### Picking one of the crystals that contain nitrogen by its bulk modulus

The task was to find a crystal with a bulk modulus of 70.75 GPa, within 10.00 GPa, among 14 crystals that contain nitrogen. Calculations used PET-OMat-S in UPET 0.3.1, one crystal after another.

Earlier work had computed the volume per atom for all candidates. The values follow.

```
candidate          volume per atom (Å³)
TaCr5N6 (Cm)                        8.6
HfGe5N8 (Pm)                       13.5
Al2Ga3InN6 (C2/m)                   9.9
ZrTi3CrN5 (Cm)                     10.1
Zr3HfN4 (C2/m)                     12.0
In3P2N (P3m1)                      22.8
TaWN (R-3m)                        12.8
HfTiN2 (R3m)                       13.5
NbN (I4_1md)                       11.1
Mn2Fe2N (Cmmm)                     10.3
TiTa5C3N3 (Imm2)                   11.8
Cu4SeC4S3N4 (R3m)                  18.1
ScAl2In2N5 (R3m)                   13.6
SrZrN2 (R-3m)                      14.7
```

Among crystals that contain nitrogen, a larger volume per atom had mostly gone with a lower bulk modulus in earlier results. We used this to choose.

1. We started with TaWN. It gave 272.34 GPa.
2. Too high. The next candidate needed a larger volume per atom. In3P2N had 22.8 Å³ and gave 68.65 GPa.

This crystal met the target of 70.75 GPa. The search ended.